The question here was which of the 10 crystals that contain tellurium reaches a shear modulus of 25.35 GPa to within 0.90 GPa. I used PBE+D4 in CP2K 2026.2 and calculated the candidates one after the other. From earlier calculations, I already knew the volume per atom of each candidate. These values are listed here:

```
candidate    structure  volume per atom (Å³)
Ga2TeSe          P-6m2                27.268
MgTe         rock salt                26.215
In4TeSe2S         P3m1                30.224
MgTe         NiAs type                26.259
As2Te3            C2/m                28.108
CdHgTeS           Pmm2                30.299
K3SbTe4          I-43m                37.480
As2Te2Se          R-3m                25.834
As2Te2Se           R3m                25.286
CdTe       zinc blende                35.145
```

I chose the next candidate based on earlier results for crystals that contain tellurium, where a larger volume per atom usually comes with a lower shear modulus.

The search started with As2Te2Se (R3m), whose shear modulus turned out to be 32.31 GPa. Because the result was too high, I looked for a larger volume per atom and chose As2Te3 at 28.108 Å³. I got 25.20 GPa. This crystal matches the target of 25.35 GPa within the tolerance, which ended my search.